# The maximum zone-centre phonon frequency without LO shift of crystals of three elements: finding a match to a target

Among 11 crystals of three elements, one with a maximum zone-centre phonon frequency without LO shift of 596 cm⁻¹, within 20 cm⁻¹, is sought. Candidates are calculated one at a time with PET-MAD-S 1.6 in UPET. Earlier calculations give the mean nearest-neighbour distance of each candidate:

| candidate | structure | mean nearest-neighbour distance (Å) |
|---|---|---|
| TiNbMo2 | Heusler | 2.78 |
| GaAlP2 | P-4m2 | 2.37 |
| K4Br3Cl | Cmmm | 3.38 |
| RuWC | R3m | 2.12 |
| Nb4CN3 | Pmm2 | 2.20 |
| TaNbRu6 | P4/mmm | 2.74 |
| GaCu6Sn | Pmm2 | 2.58 |
| Cd2AsCl | R3m | 2.60 |
| HfNbN2 | P-6m2 | 2.23 |
| TiWO4 | Pmma | 1.93 |
| CaBrCl | Cmmm | 2.79 |

Among crystals of three elements, a larger mean nearest-neighbour distance mostly goes with lower values of maximum zone-centre phonon frequency without LO shift, according to earlier results. The search uses this. For K4Br3Cl, the first candidate, the maximum zone-centre phonon frequency without LO shift is 158 cm⁻¹. That is too low, so a crystal with a smaller mean nearest-neighbour distance comes next: Cd2AsCl, with 2.60 Å. It gives 226 cm⁻¹. Too low. Moving to a smaller mean nearest-neighbour distance, the next candidate is RuWC (2.12 Å), which yields 560 cm⁻¹. The value is too low, so TiWO4 is tried next for its smaller mean nearest-neighbour distance of 1.93 Å. It gives 716 cm⁻¹. No untried candidate has a mean nearest-neighbour distance between 1.93 Å and 2.12 Å, the range indicated by the results and the search rule. The search therefore ends without a hit. Of the crystals tried, RuWC came closest, at 560 cm⁻¹.